Calculations with PBEsol in VASP 6.6.1 were run on one candidate at a time to find which of 12 crystals of space group P-3m1 had a formation energy of −2.97 eV/atom, within 0.10 eV/atom. Values of mean nearest-neighbour distance for each candidate, taken from earlier calculations, were as follows.

```
candidate   mean nearest-neighbour distance (Å)
Ca3Sc2HfO9                                 2.14
Ti4In2CN                                   2.31
Dy2CF2                                     2.38
Co6Pd                                      2.43
HfNb2CN2                                   2.20
Ba3Hf2SnO9                                 2.24
MnFe2                                      2.38
SrEuAg2As2                                 2.81
Na2W3O9                                    2.03
CuIr                                       2.58
FeNi4Pd                                    2.47
IrRu                                       2.63
```

Earlier results for crystals of space group P-3m1 showed that those with a larger mean nearest-neighbour distance mostly had a higher formation energy. This guided the choice of candidates.

For the first candidate, MnFe2, the calculated formation energy was 0.06 eV/atom.

Since the last result exceeded the target, Ca3Sc2HfO9 was tried next, as its mean nearest-neighbour distance of 2.14 Å was smaller. It gave −2.96 eV/atom.

Its result lay close enough to the target of −2.97 eV/atom, so this was the crystal that was looked for.